## Tuning the band gap of Mg2ZnO3 (P-3m1) by biaxial strain in the (0001) plane

The target is a band gap of 5.08 eV for Mg2ZnO3 (P-3m1), with a tolerance of 0.02 eV. We vary the biaxial strain in the (0001) plane and compute each setting with G0W0@PBEsol in VASP. Before these calculations, we relax the crystal structures with PBEsol. The setup permits runs at 0, +1, +2 and +3 %. No intermediate or further settings enter the calculation.

Starting at 0 %, we find 5.21 eV. An extreme setting opens the search, and its result exceeds the target. The remaining candidates therefore all lie on one side. The protocol now runs +2 % and records 4.97 eV. A linear estimate from the last two runs places the target near +1.1 %. We run at +1 %, the closest setting available, and obtain 5.09 eV. With this result inside the tolerance around the target of 5.08 eV, the search concludes after three runs.